Aim: find the biaxial strain in the (0001) plane at which Sb2S3 (R-3m) has a density of 4.836 g/cm³, within 0.010 g/cm³, using PET-OMat-S+D3(BJ) in UPET. The only available settings are -2.4, -1.2, 0, +1.2 and +2.4 %.

A first run at 0 % yields 4.728 g/cm³. The current result is too low. This points to −2.4 %, because stretching a crystal usually lowers its density, and the run at −2.4 % gives 4.832 g/cm³. That is close enough to the target of 4.836 g/cm³, and the search stops after two runs.